**Finding a target maximum zone-centre phonon frequency without LO shift among crystals of space group F-43m that contain bismuth**

We look for a maximum zone-centre phonon frequency without LO shift of 337 cm⁻¹, within 30 cm⁻¹, among 16 crystals of space group F-43m that contain bismuth. Each candidate is calculated in turn with MACE-MPA-0 in MACE. Earlier calculations give the following values of mean nearest-neighbour distance for the candidates.

\begin{tabular}{lr}
\hline
candidate & mean nearest-neighbour distance (Å) \\
\hline
KLaHfBiO6 & 2.2529 \\
LiNiRhBi & 2.7272 \\
KLaTiBiO6 & 2.1711 \\
KLaZrBiO6 & 2.2753 \\
NaCaNbBiO6 & 2.2154 \\
BaCaYBiO6 & 2.3066 \\
BaSrFeBiSe6 & 2.7324 \\
BaSrInBiSe6 & 2.9102 \\
NaNbSnBiO6 & 2.2258 \\
BaFePbBiO6 & 2.2226 \\
NaHfTiBiO6 & 2.1365 \\
Ni2AuBi & 2.8147 \\
BaNaTiBiO6 & 2.1802 \\
CsRbAgBiCl6 & 2.9618 \\
NaPtRhBi & 2.8815 \\
KLaNbBiO6 & 2.2343 \\
\hline
\end{tabular}

Among crystals of space group F-43m that contain bismuth, a larger mean nearest-neighbour distance has mostly gone with a lower maximum zone-centre phonon frequency without LO shift in earlier results. The search uses this to pick candidates. First calculated: KLaTiBiO6, giving 745 cm⁻¹. That is above the target, so the next candidate has a larger mean nearest-neighbour distance: LiNiRhBi, at 2.7272 Å. It gives 326 cm⁻¹. Since this lies within the tolerance, the search ends with this crystal.